Searching crystals that contain hafnium for a specified band gap

The task is to find which of 11 crystals that contain hafnium has a band gap of 0.26 eV, within 0.03 eV. The band gap is calculated for one candidate at a time with PBEsol in Quantum ESPRESSO. Geometries were taken from a prior relaxation with PBE+D3(BJ). The candidates and their known mean atomic mass are listed below.

| candidate | mean atomic mass (u) |
|---|---|
| Hf2TeSeS2 (P3m1) | 104.61 |
| HfS2 (CdI2 type) | 80.87 |
| Zr3HfSe8 (P-3m1) | 90.33 |
| HfSe2 (CdI2 type) | 112.14 |
| HfNCl (R-3m) | 75.98 |
| ZrHfTeSeS2 (P3m1) | 90.07 |
| HfSn2S6 (C2/m) | 67.59 |
| Hf3SnTe8 (P-3m1) | 139.58 |
| ZrHf3Se4S4 (P3m1) | 89.23 |
| Hf2TeSe3 (P-3m1) | 120.25 |
| Hf3SnS8 (P-3m1) | 75.89 |

Within crystals that contain hafnium, earlier results associate a higher mean atomic mass mostly with a smaller band gap, which guides the choice.

The first calculation, for Hf3SnTe8, gives 0.00 eV. The result is too low. The next candidate therefore has a lower mean atomic mass: Hf2TeSe3, at 120.25 u, which gives 0.00 eV. This is below the target, so a crystal with a lower mean atomic mass is taken next: HfSe2, with a mean atomic mass of 112.14 u. It gives 0.25 eV. The value is within the tolerance of the target, so this is the crystal that was looked for, and three runs were needed.